This example searches among 8 crystals that contain oxygen. The goal is an effective hole mass of 1.0 mₑ, within 0.1 mₑ. Each run calculates one candidate with PBE in VASP.

Each candidate's minimum direct gap is known from earlier calculations and is shown in the table.

| candidate | structure | minimum direct gap (eV) |
|---|---|---|
| TiGe3O8 | C2/m | 1.89 |
| Al2SiO5 | P-1 | 5.50 |
| KLaZr2O6 | I-42m | 3.65 |
| Sc4Se3O3 | P2/m | 0.39 |
| Y2TaNbO8 | P2 | 3.80 |
| SrMoGeO6 | P312 | 1.97 |
| ScBiTeO2 | I4mm | 1.49 |
| Si4GeSnO12 | C2 | 3.70 |

To choose, we look at earlier results for crystals that contain oxygen. There, a larger effective hole mass mostly goes with a larger minimum direct gap.

First we calculate KLaZr2O6. This gives 1.4 mₑ. The result lies above the target. So we turn to SrMoGeO6, which has a smaller minimum direct gap of 1.97 eV. Its value is 2.6 mₑ. For SrMoGeO6 the value moved the wrong way. The rule of thumb fails here. The minimum direct gap alone does not decide the result. We continue. We are too high. A crystal with a smaller minimum direct gap should help. Sc4Se3O3 has 0.39 eV and gives 1.0 mₑ. This crystal meets the target of 1.0 mₑ. We stop after three runs.